InN (zinc blende): the share of In replaced by Sc needed for a wanted lattice parameter a

At which share of In replaced by Sc does the lattice parameter a of InN (zinc blende) reach 4.986 Å, within 0.006 Å? I answer this with SCAN+rVV10 calculations in VASP 6.6.1. Available settings: 0, 25, 50, 75 and 100 %. Calculations at other settings are not possible.

The first run, at 100 %, gives 4.873 Å.

My first run used the setting at one end of the range, and its result came out too low. That leaves only settings on one side, so I ran 50 % next, which gives 4.923 Å.

The value moved the right way but stopped short, so I try 0 %, further along. It gives 4.988 Å.

The value is close enough to 4.986 Å, so I end the search after three runs.

By interpolation, the setting for exactly 4.986 Å is about 1.5 %.